On the pressure required for a prescribed lattice parameter a of La2ScFeO6 (P4/mmm)

For La2ScFeO6 (P4/mmm), the pressure is sought that yields a lattice parameter a of 3.94 Å, with a tolerance of 0.01 Å. Answers are obtained from PET-OMat-S calculations carried out with UPET. The set of settings at which runs were possible comprises 0, 3, 6 and 9 GPa and no others.

We begin at 0 GPa, which gives 4.02 Å. The current value is too high. As pressure usually shortens the lattice parameters, the appropriate next setting is 6 GPa, for which the calculation returned 3.94 Å. This falls within the tolerance, and the search is accordingly concluded.